Which of 16 films that contain tantalum has a density of states near the Fermi level of 0.592 states/eV per atom, within 0.030 states/eV per atom? I calculated the density of states near the Fermi level with PBEsol in the unnamed code, one candidate at a time.

Earlier calculations already give the mean nearest-neighbour distance of each candidate, and I have collected them in the table below.

\begin{tabular}{lrrr}
\hline
candidate & crystal structure & film & mean nearest-neighbour distance (Å) \\
\hline
TaNb(010) & Cmmm & 18.5 Å & 2.795 \\
Ta2V3CN4(110) & I4/mmm & 6.3 Å & 2.008 \\
Ti3Ta2AlC3(11-20) & – & 9 Å, Al at the surface & 2.067 \\
Zr2TaN3(10-10) & – & 8 Å, Ta at the surface & 2.186 \\
Ta3NbW(100) & – & 7 Å, Nb at the surface & 2.694 \\
TiTa2Nb2N5(100) & C2/m & 6.9 Å & 2.064 \\
TaNbC2(010) & R-3m & 6.3 Å & 2.120 \\
Ta2CN(100) & Imm2 & 6.0 Å & 2.094 \\
Ta2Mo2AsP3(010) & Cm & 6.6 Å & 2.432 \\
TaW3Mo(010) & Fmm2 & 6.7 Å & 2.692 \\
Ta2CoRu(110) & P4/mmm & 4.3 Å & 2.466 \\
Ta2Nb3WC3(11-20) & – & 9 Å, W at the surface & 2.116 \\
Zr2Ta10Si3(101) & – & 10 Å, Zr at the surface & 2.591 \\
TiTaC(110) & Imma & 4.3 Å & 2.103 \\
ZrTaCu(100) & I4mm & 7.2 Å & 2.707 \\
Mg2TaPt3(101) & P4/mmm & 11.1 Å & 2.691 \\
\hline
\end{tabular}

Earlier results for films that contain tantalum show that those with a larger mean nearest-neighbour distance mostly have a higher density of states near the Fermi level, and I used this to guide my choice.

The first candidate is Ta3NbW(100), and its density of states near the Fermi level comes out as 1.030 states/eV per atom. The result is above the target, so I picked TaNbC2(010), whose mean nearest-neighbour distance is smaller at 2.120 Å. It gives 0.415 states/eV per atom. The result is below the target, so I picked Ta2Mo2AsP3(010), whose mean nearest-neighbour distance is larger at 2.432 Å. It gives 0.571 states/eV per atom. So this is the crystal the search was meant to find.